# Finding the strain along [0001] under uniaxial stress that gives Ti (P6/mmm) the wanted density of states near the Fermi level

At which strain along [0001] under uniaxial stress does the density of states near the Fermi level of Ti (P6/mmm) reach 0.37 states/eV per atom, within 0.01 states/eV per atom? I answer this question with HSE06 calculations in the unnamed plane-wave code. For this question, I am limited to -1.5, -0.75, 0, +0.75 and +1.5 %.

A run at 0 % comes first, and it yields 0.42 states/eV per atom. That is too high, and a single run does not tell me which way to go, so I make a second run at -0.75 %. It gives 0.40 states/eV per atom. From the last two runs, a straight line suggests about -1.88 %. I take -1.5 %, the nearest available setting, which gives 0.37 states/eV per atom. That is close enough to the target of 0.37 states/eV per atom, and I stop after three runs.

To close, I list the runs described above in the table below, kept in the order in which I ran them.

```
strain (%)  DOS within 0.2 eV of the Fermi level (states/eV per atom)
0                                                                0.42
-0.75                                                            0.40
-1.5                                                             0.37
```